The task is to find the share of Al replaced by In at which AlGaO3 (R-3) has a density of 6.1 g/cm³, to within 0.1 g/cm³. The calculations use MACE-MPA-0 in MACE. The choice of settings is limited to 0, 25, 50, 75 and 100 %.

The search begins at 75 %, with a result of 6.4 g/cm³. Too high, but a single point does not tell the direction. The second run, at 100 %, gives 6.7 g/cm³.

A straight line through the last two points hits the target at about 50 %. At 50 %, the closest available, we obtain 6.1 g/cm³. This falls within the tolerance. The search is complete after three runs.

Below, the runs described above are listed in the order they were made.

```
share replaced (%)  density (g/cm³)
75                              6.4
100                             6.7
50                              6.1
```